PET-OMAD-S calculations in UPET, done one candidate at a time, are used to find which of 9 crystals of space group I-42d has an isotopically pure lattice thermal conductivity at 300 K within 1 W/(m K) of 23 W/(m K). The table below gives the transverse speed of sound for each candidate, taken from earlier calculations.

| candidate | transverse speed of sound (km/s) |
|---|---|
| ZnGeAs2 | 2.63 |
| In2BiAs | 1.66 |
| SiS2 | 2.52 |
| GaAlP2 | 3.67 |
| CdGeAs2 | 2.17 |
| MgCdO2 | 2.46 |
| AgGaS2 | 2.06 |
| In2AsP | 2.34 |
| ZnBeS2 | 3.66 |

For crystals of space group I-42d, earlier results suggest that the isotopically pure lattice thermal conductivity at 300 K is mostly higher where the transverse speed of sound is higher. We use this as a guide.

The first candidate is ZnGeAs2, and its isotopically pure lattice thermal conductivity at 300 K comes out as 17 W/(m K).

The result is too low. Going to a higher transverse speed of sound leads us to ZnBeS2 (transverse speed of sound 3.66 km/s), with a result of 23 W/(m K).

This crystal meets the target within the tolerance, and no further candidates need to be checked.